## Finding the biaxial strain in the (0001) plane that gives MgZn2SeS2 (P3m1) a chosen volume per atom

For MgZn2SeS2 (P3m1), which biaxial strain in the (0001) plane gives a volume per atom of 21.199 Å³, within 0.090 Å³? We answer this with calculations in SIESTA, using vdW-DF-C09. Only the settings -3, -1.5, 0, +1.5 and +3 % are available for calculation.

At 0 %, the starting point, the result is 21.991 Å³. The value so far is too high. Since stretching a crystal usually gives it more volume, the next setting to try is -1.5 %, which gives 21.566 Å³.

Drawing a straight line through the last two results, we expect the target at about -2.8 %. The nearest setting we can use is -3 %. It gives 21.151 Å³. The result falls within the tolerance, so no further runs are needed. In all, three runs were made.